### Effect of biaxial strain in the (001) plane on the density of Si2GeN4 (Pm), with a target value in view

The aim is to find the biaxial strain in the (001) plane at which Si2GeN4 (Pm) has a density of 3.89 g/cm³, to within 0.01 g/cm³. I use PBE in VASP. Runs are available at -0.8, 0, +0.8 and +1.6 % and at no other settings.

Run one, at -0.8 %: 3.93 g/cm³. My current result is too high, and stretching a crystal usually lowers its density. I therefore chose 0 % and obtained 3.89 g/cm³. This result lies within the tolerance of the target, and I stop after two runs.